### Films that contain zirconium with a target density of states near the Fermi level: a computational search

To identify which of 12 films that contain zirconium has a density of states near the Fermi level of 0.57 states/eV per atom within 0.02 states/eV per atom, we compute the density of states near the Fermi level of individual candidates sequentially with PBEsol in Quantum ESPRESSO. The mean nearest-neighbour distance of each candidate, known from earlier calculations, is listed below.

| candidate | crystal structure | film | mean nearest-neighbour distance (Å) |
|---|---|---|---|
| ZrHfN2(11-20) | P-6m2 | 9.4 Å | 2.170 |
| Zr5Te4(110) | I4/m | 15.2 Å | 2.902 |
| LiZr(100) | P4/nmm | 9.0 Å | 2.930 |
| ZrRuAs(10-10) | P-62m | 11.3 Å | 2.571 |
| ZrAlCu2(110) | Heusler | 6.6 Å | 2.639 |
| ZrNbP(001) | Pnma | 8.2 Å | 2.562 |
| ZrTi(10-10) | P-3m1 | 7.9 Å | 2.864 |
| Zr2Ti2NbN5(100) | C2/m | 13.4 Å | 2.078 |
| Zr5CN4(100) | C2/m | 9.3 Å | 2.166 |
| ZrB2(11-20) | P6/mmm | 4.7 Å | 1.999 |
| ZrNiGe2(100) | Pmn2_1 | 7.8 Å | 2.474 |
| Zr2Ti2C3N(11-20) | R-3m | 7.9 Å | 2.126 |

Among films that contain zirconium, previous calculations indicate that a larger mean nearest-neighbour distance generally accompanies a higher density of states near the Fermi level, and the selection is made accordingly. The search starts with ZrHfN2(11-20), which gives 0.51 states/eV per atom. This result is too low, so a crystal with a larger mean nearest-neighbour distance is chosen next: ZrNiGe2(100), with a mean nearest-neighbour distance of 2.474 Å. It gives 0.46 states/eV per atom. The result for ZrNiGe2(100) moved away from the target, contrary to the rule of thumb, indicating that the mean nearest-neighbour distance is not the only factor. The search continues. With the result too low, ZrRuAs(10-10) is selected for its larger mean nearest-neighbour distance (2.571 Å). Its calculated value is 0.73 states/eV per atom. The linear estimate based on the preceding two results gives a mean nearest-neighbour distance of roughly 2.514 Å. We therefore calculate ZrNbP(001) (2.562 Å), the closest remaining candidate, and obtain 0.58 states/eV per atom. Accordingly, this is the crystal in question, and the search ends here.